Among 8 crystals that contain tantalum, which one comes to a formation energy of -1.892 eV/atom, within 0.050 eV/atom? To find out, MACE-MPA-0 calculations are run in MACE 0.3.16, one crystal at a time. Earlier calculations give the following values of mean nearest-neighbour distance for the candidates.

| candidate | structure | mean nearest-neighbour distance (Å) |
|---|---|---|
| TaNb | CsCl type | 2.8735 |
| TiTaNb2C3 | R3m | 2.1779 |
| TaNb3 | Pm-3n | 2.7314 |
| Ta3Mo | Cmcm | 2.8063 |
| TaSbP4O10 | Pc | 1.6668 |
| Ti2TaN3 | Cm | 2.1506 |
| TaVN2 | P-6m2 | 2.1416 |
| Ta2V2CN3 | P3m1 | 2.1083 |

For crystals that contain tantalum, earlier results suggest that mean nearest-neighbour distance and formation energy rise together: a larger mean nearest-neighbour distance usually means a higher formation energy. This is how the candidates are chosen. The first candidate is TiTaNb2C3, with a formation energy of -0.623 eV/atom. Above the target. Next is TaSbP4O10, with a mean nearest-neighbour distance of 1.6668 Å, which is smaller. The calculation gives -1.872 eV/atom. That matches the target -1.892 eV/atom within the tolerance, and the search ends after two runs.